We look for the share of Ga replaced by Al that brings the band gap of ZnGa4CdO8 (F-43m) to 2.613 eV, within 0.060 eV, using PBEsol+U calculations in VASP. Each candidate setting must come from this list: 0, 25, 50, 75 and 100 %.

We start at 75 % and obtain 2.915 eV. We are above the target but cannot yet tell which way to move, so the next run uses 50 % and returns 2.594 eV. The value falls inside the tolerance around the target, which ends the search after two runs.